The search covers 12 crystals that contain aluminium, with the aim of finding a bulk modulus of 85.18 GPa (tolerance 5.00 GPa). Candidates were calculated one after another with SevenNet-0 in SevenNet 0.13.0.

Values of the formation energy from earlier calculations are collected below for all candidates.

| candidate | formation energy (eV/atom) |
|---|---|
| Al12SbAs2P9 (Cm) | -0.569 |
| BaAl2SnO6 (P4/mmm) | -2.263 |
| Al5CuIr (P-6m2) | -0.284 |
| MnAlInCu (P4mm) | -0.069 |
| Al5Ni3CuRh (P4mm) | -0.674 |
| ScAlIn2O6 (P-6m2) | -2.413 |
| Al4Ni2IrRu (R-3m) | -0.792 |
| Sc6AlN7 (C2/m) | -1.823 |
| Al6Co2Ni (P-3m1) | -0.452 |
| Al2In3As2P3 (Cm) | -0.357 |
| YSc2Al2N5 (R3m) | -1.484 |
| Zn2Al5 (C2/m) | 0.008 |

For crystals that contain aluminium, earlier results indicate that the bulk modulus tends to be lower when the formation energy is higher. This was used to select the next candidate.

First, Al5CuIr was calculated. The result is 118.52 GPa.

To lower the result, a candidate with a higher formation energy was selected: Zn2Al5, with 0.008 eV/atom. It gives 68.20 GPa.

A straight line through the last two points reaches the target at a formation energy of about -0.091 eV/atom. Among the candidates not yet calculated, MnAlInCu (-0.069 eV/atom) is closest and yields 87.29 GPa.

The result matches the target of 85.18 GPa within the tolerance, so this is the crystal sought.